Which of these 11 crystals of space group Amm2 has a minimum optical phonon frequency of 64 cm⁻¹, within 2 cm⁻¹? The minimum optical phonon frequency is calculated with PET-OMat-S in UPET, one candidate at a time.

Here are the candidates together with their bulk modulus, as found in earlier calculations.

```
candidate    bulk modulus (GPa)
Co5Pd                     173.8
Li3Mg3Ag2                  34.3
TaCr2WP4                  198.0
Ta2Co4Si3Ge               197.7
RuWO5                     186.4
KHf2BiO6                  136.2
La2Ga4NiPd                 79.6
Si2Ge3Sn2C                 63.2
Ti3Ga2Cu3B                119.2
TaNb2P3                   191.1
W3Mo2N5                   355.9
```

In earlier results for crystals of space group Amm2, the ones with a higher bulk modulus mostly had a higher minimum optical phonon frequency as well. This serves as a guide for the search.

The first candidate is La2Ga4NiPd, and its minimum optical phonon frequency comes out as 53 cm⁻¹. Since the result is below the target, a crystal with a higher bulk modulus comes next. Ti3Ga2Cu3B, at 119.2 GPa, gives 55 cm⁻¹. That is too low, so the next candidate has a higher bulk modulus: KHf2BiO6, with 136.2 GPa. It gives 45 cm⁻¹. Against the rule of thumb, KHf2BiO6 ends up further from the target. Clearly the bulk modulus is not the only thing that matters here, so the search continues. To bring the value up, a crystal with a higher bulk modulus is needed. Ta2Co4Si3Ge, with a bulk modulus of 197.7 GPa, gives 65 cm⁻¹. So this is the crystal in question, and the search stops after four runs.